The goal is a density of 7.050 g/cm³ for Sr2HfRuO6 (I4/m), give or take 0.010 g/cm³. The question is what biaxial strain in the (100) plane gets there. We use SevenNet-0 calculations in SevenNet to find out. Runs were possible at a fixed set of settings only. These were -2, -1, 0, +1 and +2 %.

The search begins at 0 %, with a result of 6.913 g/cm³. The search tries −1 % next and gets 6.984 g/cm³. The reason for this choice is simple. The value was too low, and stretching a crystal usually lowers its density. A linear estimate puts the target at roughly −1.9 %. We try −2 %, the nearest setting, and get 7.055 g/cm³. This is close enough to the target of 7.050 g/cm³. The search stops after three runs.